To find the biaxial strain in the (0001) plane at which CdH2O2 (P-3m1) has a volume per atom of 9.676 Å³ (within 0.010 Å³), I ran a series of r2SCAN+D3(BJ) calculations in VASP 6.6.1. Calculations can only be run at the following settings: -1, -0.5, 0, +0.5 and +1 %.

At 0 %, the calculation gives 9.751 Å³. At this point the result is too high. It is known that stretching a crystal usually gives it more volume, so the search moves to -0.5 %. This gives 9.698 Å³.

Still short of the target, though moving the right way. A run further along, at -1 %, gave 9.646 Å³. Between -1 % and -0.5 %, two adjacent settings, the result passes the target of 9.676 Å³, but neither lies within the tolerance. The search therefore concludes without a match. The nearest result is that of -0.5 %, at 9.698 Å³, and a straight line between the two results suggests the target would be reached at approximately -0.71 %.